# Screening films with (10-10) faces by surface energy

Task: pick out, from 12 films with (10-10) faces, one with a surface energy of 0.46 J/m² (within 0.10 J/m²). The surface energy comes from PET-MAD-S 1.6 runs in UPET, one crystal per run.

The table shows the mean nearest-neighbour distance for every candidate, taken from earlier calculations.

| candidate | crystal structure | film | mean nearest-neighbour distance (Å) |
|---|---|---|---|
| Al2In(10-10) | CdI2 type | 10.6 Å | 2.80 |
| AuSn(10-10) | NiAs type | 7.5 Å | 2.79 |
| HfMoP(10-10) | P-62m | 6.0 Å | 2.54 |
| CdS(10-10) | P6_3mc | 3.6 Å | 2.45 |
| Ta2NbC3(10-10) | P-3m1 | 5.5 Å | 2.04 |
| BaMg2(10-10) | P6_3/mmc | 5.7 Å | 3.27 |
| Mg(10-10) | hcp | 16.5 Å | 3.14 |
| WSiC2(10-10) | P6_3mc | 10.8 Å | 1.89 |
| Ti2Ga(10-10) | P6_3/mmc | 3.9 Å | 2.64 |
| La2CdPd4Pb(10-10) | P-3m1 | 8.1 Å | 2.78 |
| TiTa2C3(10-10) | P-3m1 | 8.2 Å | 2.06 |
| ZrNbC2(10-10) | R-3m | 4.6 Å | 2.09 |

Earlier results for films with (10-10) faces show a pattern. Those with a larger mean nearest-neighbour distance mostly have a lower surface energy. This guides our choice.

HfMoP(10-10) comes first. Its surface energy is 2.37 J/m².

The result is above the target. We move to Mg(10-10), with a larger mean nearest-neighbour distance of 3.14 Å. Its result is 0.69 J/m².

The last two results, joined by a straight line, point to a mean nearest-neighbour distance of roughly 3.22 Å. Next: BaMg2(10-10) (3.27 Å), result 0.47 J/m².

That is the crystal we wanted. It took three runs.